Question: at which strain along [010] under uniaxial stress does the transverse strain of AlIn3P4 (Amm2) reach -0.294 %, within 0.050 %? Answered with PBE calculations in VASP 6.6.1. Only the settings -2, -1, +1 and +2 % are open for runs.

Run 1 at +2 % yields -0.534 %. The value so far is too low. Since a crystal that is stretched in one direction usually shrinks across it, the next setting is -1 %, which gives 0.265 %. Drawing a straight line through the last two results gives about +1.1 %. +1 % is the nearest setting and yields -0.267 %. This meets the target within the tolerance, and no further runs are needed.